# Worked exercise: setting the volume per atom of NbVC2 (P-6m2) through the biaxial strain in the (0001) plane

Task: find the biaxial strain in the (0001) plane that gave NbVC2 (P-6m2) a volume per atom of 9.999 Å³, to within 0.030 Å³. The calculations were done with MACE-MPA-0 in MACE. The available settings were -4.5, -3, -1.5 and 0 %, and no calculations were made between or beyond them.

Starting at 0 %, we found 10.544 Å³.

The result so far was too high. Since stretching a crystal usually gives it more volume, the next run used -3 %, which gave 10.174 Å³.

Treating the last two results as lying on a straight line gave an estimate of about -4.4 %, so the next run was made at -4.5 %, yielding 9.986 Å³.

The result was close enough to 9.999 Å³, within the tolerance, and the search stopped here.